## Finding a crystal with a given formation energy among crystals with the cubic perovskite structure

Which of 9 crystals with the cubic perovskite structure has a formation energy of -1.4808 eV/atom, within 0.0800 eV/atom? To answer this, the formation energy of one candidate after another is calculated with r2SCAN in VASP.

Earlier calculations provide the mean nearest-neighbour distance for every candidate. These values are collected in the following table.

```
candidate,mean nearest-neighbour distance (Å)
SrTaO3,2.1862
BaTaO3,2.2176
CsCdI3,3.2388
RbPbBr3,3.2032
CaTaO3,2.1647
SrZrO3,2.2470
LiMgF3,2.0810
KNbO3,2.1635
CsCdH3,2.3292
```

Among crystals with the cubic perovskite structure, a larger mean nearest-neighbour distance has mostly gone together with a higher formation energy in earlier results, and the search uses this as a guide. The first candidate is LiMgF3, and its formation energy comes out as -3.3822 eV/atom. As the result falls short of the target, we turn to a crystal with a larger mean nearest-neighbour distance, namely RbPbBr3 (3.2032 Å), which yields -1.5267 eV/atom. The result falls within the tolerance, so this crystal is the one sought, found after two runs.